## Finding the biaxial strain in the (001) plane that gives GaAlSb2 (P-4m2) the minimum direct gap we want

Which biaxial strain in the (001) plane gives GaAlSb2 (P-4m2) a minimum direct gap of 0.747 eV, to within 0.020 eV? We find out by calculating with r2SCAN in GPAW 26.7.0. The runs are limited to -1.2, 0, +1.2 and +2.4 %, and nothing in between.

We start at 0 % and get 0.922 eV. We're above the target, but with a single run we can't tell which direction helps. So we run at -1.2 % and get 0.981 eV. The last step takes us further off, so we switch sides and run +1.2 %. It gives 0.741 eV. Close enough: the result sits within the tolerance, so the search ends here.